# Search over share of Si replaced by Ti for a target lattice parameter c of SiO2 (P3_121)

Calculations with PBE in Quantum ESPRESSO are used to find the share of Si replaced by Ti at which the lattice parameter c of SiO2 (P3_121) comes to 5.74 Å, within 0.04 Å. Runs are possible at 0, 33.3, 66.7 and 100 % and at no other settings.

A first run was made at 66.7 %, giving 6.08 Å. The result is too high. Since one run does not show which way to go, a second run was made at 100 %, giving 6.32 Å. A straight line through the last two runs reaches the target at about 20 %. The nearest available setting, 33.3 %, was run next and gave 5.76 Å. The tolerance is met, so the search is ended here.